## Adjusting pressure to reach a target mean nearest-neighbour distance in CsCl (rock salt)

At which pressure does CsCl (rock salt) have a mean nearest-neighbour distance of 3.3480 Å, to within 0.0100 Å? Calculations with PET-MAD-S 1.6+D3(BJ) in UPET are used to answer this. The available settings are 0, 1, 2, 3 and 4 GPa, and runs at settings in between are not possible.

The search begins at 0 GPa, which gives 3.4685 Å. So far the result is too high. It is known that pressure usually brings the atoms closer together. Following this, the search moves to 2 GPa and obtains 3.3534 Å. With this result inside the tolerance, no further runs are needed.